Among 13 crystals of space group Pm, we seek one whose Debye temperature is 336 K, within 8 K. Calculations with PET-OMat-S in UPET check the candidates one at a time. One property is known from the start: the mean atomic mass. The table lists it for every candidate.

```
candidate	mean atomic mass (u)
Ti4Nb4Si5Ge3	57.59
Ni2Pt2SiGe3	94.19
AlGaIn2Sb4	101.67
Zn2Cd2Te2SeS	90.23
Cu5Au3Sn8	116.14
Ga4TeSeS2	68.70
Ti2PdIrSi4	63.34
Ti2Al3Ag3	62.54
AlGa2In3P6	58.06
Fe2Ni3Pd3	75.88
Fe3NiSbAs7	72.70
Al2GaIn3As6	76.47
Al2GaSb2As	73.69
```

A rule of thumb guides the next pick. In earlier results for crystals of space group Pm, those with a higher mean atomic mass mostly have a lower Debye temperature.

The search begins with Al2GaIn3As6. The calculation gives 279 K. Too low. Ti2Al3Ag3 has a lower mean atomic mass, namely 62.54 u, so it comes next. It gives 338 K. This crystal is the one that was sought, and the search stops.